At which strain along [1-100] under uniaxial stress does the minimum direct gap of Zn2TeS (P3m1) reach 1.03 eV, within 0.01 eV? Calculations with HSE06@PBE in GPAW answer this. Structure relaxation was done earlier, with PBEsol. The possible settings are -2.25, -1.5, -0.75 and 0 %. Values between them were not calculated.

The search starts at 0 %. This gives 1.08 eV. A result that is too high at an extreme setting leaves settings on one side only. The search therefore continued with -1.5 %. This run gave 0.99 eV. A linear estimate from the last two runs puts the target near -0.83 %. The closest setting is -0.75 %, which gives 1.04 eV. The value is within the tolerance of the target, so the search stopped.